The task is to find the share of Ga replaced by Al at which Ga2O3 (C2/m) has a lattice parameter c of 5.656 Å, to within 0.010 Å, using calculations with LDA in GPAW 26.7.0. The set of possible settings is fixed: runs can be made at 0, 25, 50, 75 and 100 %, but not at any other value.

We begin with a run at 100 %, which gives 5.606 Å.

Run one took an extreme setting and fell short. Settings on one side are all that is left. Trying 50 % gives 5.699 Å.

Fitting a straight line through the last two runs, we expect the target at about 73 %, so the next run is at 75 %, the nearest possible setting. It gives 5.659 Å.

The result is within the accepted tolerance, so we can stop.